To find out at which biaxial strain in the (110) plane the band gap of KHF2 (I4/mcm) equals 8.182 eV to within 0.020 eV, a series of SCAN calculations was run in GPAW. These calculations start from crystal structures which had been relaxed with LDA beforehand. Only the settings -2.4, -1.2, 0, +1.2 and +2.4 % were available for the runs.

A first run was made at 0 % and gave 8.291 eV. Because the value is too high and the direction is not yet known, the next run was made at -1.2 %, and it gives 8.395 eV. A linear estimate from the last two runs puts the target near +1.3 %, so I chose the nearest available setting, +1.2 %, where the result is 8.180 eV. As this falls within the allowed deviation from 8.182 eV, the search stopped here, having taken three runs in total.